Using MACE-MPA-0 in MACE 0.3.16, we searched for the share of Se replaced by Te at which the lattice parameter a of MgZnSe2 (R3m) came to 4.342 Å, within 0.020 Å. Runs were possible only at the settings 0, 25, 50, 75 and 100 %, so the calculations were limited to these values.

A first run was made at 0 %. It gave 4.159 Å. Since the first run had been at the end of the available settings and its value was too low, the remaining candidates all lay on one side. Running 50 % next gave 4.344 Å. This met the target of 4.342 Å within the tolerance, so the search was complete.